Among 13 crystals of space group Cm, one with a shear modulus of 59 GPa (tolerance 3 GPa) is wanted. Candidates are calculated singly with PET-OMat-S in UPET.

The table lists the mean nearest-neighbour distance of each candidate, taken from earlier calculations.

| candidate | mean nearest-neighbour distance (Å) |
|---|---|
| ScAl2Ga3N6 | 1.9388 |
| Fe3CoNi3 | 2.4766 |
| Fe3CoPd3 | 2.5696 |
| Ge2SnPbAs2P2 | 2.5753 |
| VMoSiGe3 | 2.6398 |
| GaIn2SbAs2 | 2.6024 |
| Co5Pt3Si8 | 2.3105 |
| Al6Co2Ni3Cu | 2.4681 |
| Zn2Cd3Se2S3 | 2.4514 |
| MgZnCd2Te4 | 2.7643 |
| Cd5HgTe5S | 2.7732 |
| Pt3IrSi4 | 2.4222 |
| AlIn2SbAs2 | 2.5943 |

Earlier results for crystals of space group Cm show that those with a larger mean nearest-neighbour distance mostly have a lower shear modulus. This guides the choice of the next candidate.

We start with VMoSiGe3. Its shear modulus comes out as 117 GPa.

The result is above the target. We move to a larger mean nearest-neighbour distance and try Cd5HgTe5S (2.7732 Å), which gives 13 GPa.

A straight line through the two latest results suggests a mean nearest-neighbour distance of about 2.7142 Å. The next run is for MgZnCd2Te4, at 2.7643 Å, and gives 14 GPa.

The search was aimed at 59 GPa and is now closed without a result. Going by the results and the rule used to pick candidates, the mean nearest-neighbour distance should lie between 2.6398 Å and 2.7643 Å. No untried candidate sits in that interval. The best approach came from MgZnCd2Te4, with 14 GPa.